Objective: an effective electron mass of 0.18 mₑ ± 0.02 mₑ among 12 crystals of four elements. Method: LDA+U in VASP, one candidate per run. The geometries were taken from a previous relaxation with r2SCAN. For each candidate, the band gap from earlier calculations is as follows.

| candidate | structure | band gap (eV) |
|---|---|---|
| InCuSeS | P-4 | 0.3 |
| Ba2CaTi3O9 | P-3m1 | 2.2 |
| MgZnTeSe | Cc | 1.7 |
| Mg2CdWO6 | Imm2 | 1.7 |
| Li2ZnSiS4 | Pmn2_1 | 2.8 |
| SrCaZr2O6 | Imm2 | 3.6 |
| Ba2Ti3PbO9 | P-3m1 | 2.2 |
| ZnAg2SiS4 | Pmn2_1 | 1.2 |
| Mg3ZnTe2Se2 | C2 | 1.9 |
| MgZn2CdO4 | R3m | 0.7 |
| Ba2SrTi3O9 | P-3m1 | 2.2 |
| Mg2GeSnO6 | C2/m | 2.4 |

Earlier results for crystals of four elements show that those with a larger band gap mostly have a larger effective electron mass. This guides the choice of candidates.

The search begins with Ba2SrTi3O9, for which the result is 0.62 mₑ. Since the result is above target, MgZn2CdO4 is chosen for its smaller band gap of 0.7 eV. It gives 0.18 mₑ. MgZn2CdO4 gives 0.18 mₑ, which is within tolerance. The search is complete after two runs.